Using PBEsol in GPAW, we look for the biaxial strain in the (010) plane that brings the density of TaCu3As2I2 (Cmm2) to 6.68 g/cm³, with a tolerance of 0.01 g/cm³. The available settings are limited to -1.5, -0.75, 0, +0.75 and +1.5 %.

Our first try is at -1.5 %, which gives 6.81 g/cm³. Our current value is too high, and stretching a crystal usually lowers its density. The search therefore moves to 0 %, which gives 6.68 g/cm³. That is within the tolerance, so the search ends here.